We want to find the biaxial strain in the (110) plane at which Ga2BiAs (P-4m2) has a volume per atom of 28.207 Å³, allowing 0.040 Å³ either way. Each run is a calculation with PBE in GPAW. Runs are available at -2.25, -1.5, -0.75 and 0 % and at no other settings.

Starting at 0 %, the calculation returns 28.429 Å³.

It helps to recall that stretching a crystal usually gives it more volume. With the value too high, this points us toward −0.75 %, which gives 28.196 Å³.

That is within the tolerance, and no further runs are needed.

If we interpolate between our runs, the setting that gives exactly 28.207 Å³ is about −0.715 %.